We are looking among 13 crystals that contain indium for one with a maximum zone-centre phonon frequency without LO shift of 321.9 cm⁻¹, to within 20.0 cm⁻¹. Each candidate is calculated separately with PBE+D3(BJ) in Quantum ESPRESSO. Before starting, it helps to have the bulk modulus of each candidate at hand. These values come from earlier calculations:

\begin{tabular}{lrr}
\hline
candidate & structure & bulk modulus (GPa) \\
\hline
GaInS2 & P-3m1 & 32 \\
InBAsN & P-6m2 & 64 \\
In2SbI & P6\_3mc & 17 \\
GaInSeS & R3m & 31 \\
In2SeS & R3m & 29 \\
LiInO2 & P4/nmm & 110 \\
InAgCl4 & C2/m & 19 \\
InS & P6\_3/mmc & 31 \\
InSbI3Cl3 & P3 & 11 \\
InP & zinc blende & 65 \\
GaInSe2 & R3m & 29 \\
In4SeS3 & P3m1 & 29 \\
In2TeSe & R3m & 25 \\
\hline
\end{tabular}

Earlier results for crystals that contain indium show that those with a higher bulk modulus mostly have a higher maximum zone-centre phonon frequency without LO shift. We use this to guide the choice among the candidates. First up is LiInO2, with a result of 704.6 cm⁻¹. Above target, so we go to InBAsN, whose bulk modulus is lower at 64 GPa. Result: 730.1 cm⁻¹. The result for InBAsN moved away from the target, against the rule of thumb, so the bulk modulus is not all that counts. We carry on with the search. To bring the value down we choose a lower bulk modulus: InSbI3Cl3 has 11 GPa and gives 235.8 cm⁻¹. From the two latest results, a straight line gives a bulk modulus of roughly 20 GPa. Among those left, InAgCl4 is nearest with 19 GPa, and its result is 280.4 cm⁻¹. The linear estimate says a bulk modulus of about 26 GPa. We pick In2TeSe, whose bulk modulus of 25 GPa is the closest available, and obtain 207.3 cm⁻¹. This goes against our rule of thumb: In2TeSe took us away from the target. So the bulk modulus is only a rough guide, and the search goes on. To bring the value up we choose a higher bulk modulus: GaInS2 has 32 GPa and gives 323.4 cm⁻¹. This is close enough: GaInS2 gives 323.4 cm⁻¹.